### Worked exercise: searching crystals of space group I4/mmm that contain oxygen for a given Young's modulus

There are 10 candidates, all of them crystals of space group I4/mmm that contain oxygen. We want one with a Young's modulus of 60.70 GPa, accurate to 5.00 GPa. The calculations use SevenNet-l3i5, run in SevenNet.

Earlier calculations provide one number per candidate, the formation energy. The table shows them.

| candidate | formation energy (eV/atom) |
|---|---|
| Ca2In2O5 | -1.69 |
| Ba2Sr2P2O | -1.57 |
| Sr4Sb2O | -1.59 |
| K4TaBiSb2O12 | -1.69 |
| In2TeO2 | -0.97 |
| Y2AuO4 | -2.36 |
| Mg3Cu2O5 | -1.80 |
| Na2PbO2 | -0.97 |
| Mg3In2O5F2 | -1.93 |
| Sr2Ti2P2OF2 | -2.40 |

Earlier results give us a guide for crystals of space group I4/mmm that contain oxygen. In them, the formation energy and the Young's modulus mostly move in opposite directions. So a higher formation energy points to a lower Young's modulus. The first candidate is Mg3In2O5F2. Its Young's modulus comes out as 68.35 GPa. The last result lies above the target. We pick Mg3Cu2O5, since its formation energy of -1.80 eV/atom is higher. Its result is 180.32 GPa. The rule of thumb fails for Mg3Cu2O5. Its result lies further from the target. The formation energy is only a rough guide, and we continue. We are above the target. We therefore move to a higher formation energy. The candidate In2TeO2 has -0.97 eV/atom and gives 45.81 GPa. This is too low. So we choose a crystal with a lower formation energy: Ba2Sr2P2O, with -1.57 eV/atom. It gives 58.34 GPa. The tolerance is met. We have found the crystal after four runs.